Calculations with r2SCAN in the unnamed plane-wave code are used to find, among 12 crystals that contain silver, one whose mean nearest-neighbour distance is 3.09 Å within 0.03 Å. Candidates are taken one at a time.

For every candidate, the mean atomic mass is known in advance:

| candidate | structure | mean atomic mass (u) |
|---|---|---|
| AlGa2Ag3O6 | C2/m | 48.8 |
| In8Ag3Au | Pm-3m | 119.9 |
| KAg2Cl3 | Immm | 60.2 |
| Cs2InAgBr3Cl3 | Fmm2 | 83.5 |
| Co2Cu2AgAuSn2 | Pmmm | 98.4 |
| Na5AgTe3 | P-62m | 67.3 |
| Al4Ag3 | Amm2 | 61.6 |
| Ti2Al5Ag | Amm2 | 42.3 |
| Ag3Br2Cl | P-3m1 | 86.5 |
| TiAl2Ag | P-6m2 | 52.4 |
| AgSn3 | P-3m1 | 116.0 |
| Ag2GeS3 | Cmc2_1 | 64.1 |

Previous work on crystals that contain silver shows that a higher mean atomic mass usually goes with a larger mean nearest-neighbour distance. Within crystals that contain silver, this serves as a guide when choosing which candidate to calculate.

1. The first calculation, for AlGa2Ag3O6, yields 1.98 Å.
2. Since the result falls short of the target, AgSn3 is chosen next for its higher mean atomic mass of 116.0 u. Its value is 3.09 Å.

Being within the tolerance, this crystal satisfies the search, and no further candidates are examined.